We look among 15 crystals that contain carbon for one with a maximum zone-centre phonon frequency without LO shift of 940 cm⁻¹, within 10 cm⁻¹. The maximum zone-centre phonon frequency without LO shift is calculated for one candidate at a time, with PET-MAD-S 1.6 in UPET.

We already know the mean atomic mass of all candidates. The table shows it.

```
candidate  structure  mean atomic mass (u)
Si4GeC            Cm                  32.8
LaAl3C3     P6_3/mmc                  36.6
GeSn4C3         Amm2                  72.9
Si4SnC5         P3m1                  29.1
ZrSiC2           R3m                  35.8
Ti2Ta3C5      I4/mmm                  69.9
Si4SnC          Imm2                  40.5
ZrHfCN        P4/mmm                  73.9
ZrMoSiC          R3m                  56.8
Ge7C           P-43m                  65.1
CaGeCS          Pmm2                  39.2
Ta3MoC4         Pmmm                  85.9
TaNbC2          Imm2                  74.5
TaSi4C5          R3m                  35.3
Hf2NbC2N        P3m1                  81.3
```

In earlier results for crystals that contain carbon, a lower maximum zone-centre phonon frequency without LO shift mostly comes with a higher mean atomic mass. Candidates are chosen with this in mind. The search begins with TaNbC2, which gives 585 cm⁻¹. Below the target, the search moves to a lower mean atomic mass and takes Si4SnC5 (29.1 u). This gives 935 cm⁻¹. It meets the target within the tolerance. The search ends after two runs.